# Determination of the pressure at which CoPt3O6 (Cmmm) attains a specified density

Calculations with PBEsol in the unnamed plane-wave code are used to establish the pressure that gives CoPt3O6 (Cmmm) a density of 11.24 g/cm³, to within 0.02 g/cm³. No settings other than 0, 1.8, 4.2 and 9 GPa are available for runs.

The search is begun at 9 GPa, where 11.62 g/cm³ is found. Because pressure raises the density, a value that is too high indicates on which side the search should continue. Accordingly, 4.2 GPa is tried next, and 11.40 g/cm³ is obtained. A straight line through the last two runs reaches the target at about 0.7 GPa. The nearest available setting, 0 GPa, gives 11.19 g/cm³. The last two runs, joined by a straight line, put the target at roughly 1.0 GPa. The run is made at 1.8 GPa, the nearest available setting, and gives 11.28 g/cm³. The search ends without a suitable setting. The neighbouring settings 0 GPa and 1.8 GPa give results on either side of the target, 11.24 g/cm³, and both lie outside the tolerance. The nearest result, 11.28 g/cm³, belongs to 1.8 GPa. Linear interpolation places the target at about 1.0 GPa.